In this example we had 13 crystals of space group P6_3/mmc and wanted to find one with a density of 5.62 g/cm³, within 0.30 g/cm³. We calculated the density with CHGNet 0.3.0 in the chgnet package, one candidate at a time.

To guide the search, we used the mean atomic mass, which was already known for all candidates. The table below gives it.

\begin{tabular}{lr}
\hline
candidate & mean atomic mass (u) \\
\hline
Na3N & 20.7 \\
ZrC & 51.6 \\
Fe3Mo & 65.9 \\
InC & 63.4 \\
V2GaN & 46.4 \\
NaNbS2 & 45.0 \\
Ti4AlN3 & 32.6 \\
Cu3Sn & 77.3 \\
Na3Sb & 47.7 \\
MoN & 55.0 \\
AlN & 20.5 \\
RbFeCl3 & 49.5 \\
ScN & 29.5 \\
\hline
\end{tabular}

Among crystals of space group P6_3/mmc, a higher mean atomic mass had mostly gone together with a higher density in earlier results. This pattern helped us decide which candidate to try.

The first candidate was Na3Sb, and its density came out as 2.61 g/cm³. Since the value was too low, the next candidate needed a higher mean atomic mass. We took Fe3Mo (65.9 u), which gave 9.30 g/cm³. A straight line through the last two results gave about 55.9 u for the mean atomic mass we needed. The closest candidate still available was MoN, at 55.0 u, and it gave 8.91 g/cm³. Since the value was too high, the next candidate needed a lower mean atomic mass. We took RbFeCl3 (49.5 u), which gave 3.21 g/cm³. Using a linear estimate from the last two results, we expected the target at a mean atomic mass of about 51.8 u. Among the remaining candidates, ZrC was nearest, at 51.6 u. It gave 5.53 g/cm³. Its result fell within the tolerance of the target, and we ended the search after five runs.